Biaxial strain in the (100) plane as a control on the density of Ti3NbO8 (Pmm2)

For Ti3NbO8 (Pmm2), the question is which biaxial strain in the (100) plane yields a density of 2.837 g/cm³ within 0.008 g/cm³. Calculations with r2SCAN, carried out in GPAW 26.7.0, provide the answer. It should be kept in mind that the calculations were restricted to 0, +1.5, +3 and +4.5 %.

The first run, at 0 %, gives 2.896 g/cm³. The current value is too high, and the physics offers a clear guide here: stretching a crystal usually lowers its density. Following this, the search turns to +1.5 %, where the value is 2.841 g/cm³. The value falls within the tolerance, and the search stops here, having used two runs.